Biaxial strain in the (001) plane required for a given volume per atom of ZnCdW2O8 (P2)

The aim is to find the biaxial strain in the (001) plane at which the volume per atom of ZnCdW2O8 (P2) reaches 11.52 Å³, within 0.02 Å³. This is determined by calculations with PBEsol in VASP 6.6.1. Of all conceivable settings, runs are possible only at -3, -2, -1 and 0 %.

At -3 %, the first calculation yielded 11.39 Å³.

As the result is too low and stretching a crystal usually gives it more volume, the search was moved accordingly. With -1 %, 11.65 Å³ was obtained.

Joining the last two results by a straight line puts the target at roughly -2.0 %. At -2 %, the nearest available setting, the result was 11.52 Å³.

With this result inside the tolerance, the search was concluded after three runs.

A complete list of the runs, in the order in which they were performed, is given in the table below.

```
strain (%)  volume per atom (Å³)
-3                         11.39
-1                         11.65
-2                         11.52
```